### Finding the right strain along [0001] under uniaxial stress for a target density of Ti2CoNiO6 (R3)

At what strain along [0001] under uniaxial stress is the density of Ti2CoNiO6 (R3) equal to 4.814 g/cm³, within 0.005 g/cm³? We settle this with PET-OMat-S calculations in UPET. Calculations can be done at 0, +1.2, +2.4 and +3.6 % and at no other settings.

The first run, at +2.4 %, gives 4.845 g/cm³. The current value is too high. From physics, stretching a crystal usually lowers its density, so the search moves on to +3.6 %. The result is 4.813 g/cm³. This lands close enough to 4.814 g/cm³, and we stop.